We determine the biaxial strain in the (0001) plane for which the density of HfSiC2 (P6_3mc) comes to 7.44 g/cm³, within 0.01 g/cm³, by a sequence of calculations with PBEsol in Quantum ESPRESSO. At settings other than -2.25, -1.5, -0.75 and 0 %, no runs could be done.

The calculation at 0 % serves as a starting point and gives 7.38 g/cm³.

The current result is too low, and stretching a crystal usually lowers its density. This fixes the side on which the next setting is chosen. At -0.75 % the calculation gives 7.44 g/cm³.

The deviation from the target is now within the tolerance, and the search is concluded.